# Biaxial strain in its plane and the minimum optical phonon frequency of WMoS4 (single layer)

We search for the biaxial strain in its plane that brings the minimum optical phonon frequency of WMoS4 (single layer) to 138.0 cm⁻¹ within 0.8 cm⁻¹, using PBEsol in GPAW. The available runs cover 0, +1.5, +3 and +6 % and no settings in between.

The search begins at +6 %, which gives 128.5 cm⁻¹.
The search opens at the extreme end of the range, and the result there is too low. That leaves settings on one side only. We run +1.5 % next and obtain 139.7 cm⁻¹.
Since the results at +1.5 % and +6 % bracket the target, we try +3 %, which lies in between, and get 135.5 cm⁻¹.
The available settings do not include one that hits the target. Settings +1.5 % and +3 % are adjacent and their results enclose 138.0 cm⁻¹, but both miss the tolerance. Setting +1.5 % gives the closer value, 139.7 cm⁻¹. A straight line through the two results crosses the target at about +2.1 %.